### How the strain along [100] under uniaxial stress controls the mean nearest-neighbour distance of Nb2AsP (Imm2)

The task is to find the strain along [100] under uniaxial stress that brings the mean nearest-neighbour distance of Nb2AsP (Imm2) to 2.544 Å, within 0.001 Å. Each run is a calculation with MACE-MPA-0 in MACE 0.3.16. Runs are possible at -1, -0.5, 0, +0.5 and +1 %, and at no other setting.

A first calculation at 0 % yields 2.549 Å. So far the result is too high. It is known that stretching a crystal usually moves its atoms apart. The search therefore moves to -1 %. The value there is 2.543 Å. This is within the tolerance. No further run is needed.